**Search for the biaxial strain in the (100) plane that gives Si5Ge3C4 (Pm) the wanted density**

At which biaxial strain in the (100) plane does the density of Si5Ge3C4 (Pm) reach 4.07 g/cm³, within 0.01 g/cm³? This was determined with r2SCAN calculations in GPAW. Only the settings -2.4, -1.2, 0, +1.2 and +2.4 % were accessible in the calculations.

At 0 %, the initial value is 4.12 g/cm³. Given that stretching a crystal usually lowers its density, and that the value so far is too high, the next setting is +1.2 %. It gives 4.07 g/cm³. With this value inside the tolerance, the search is complete.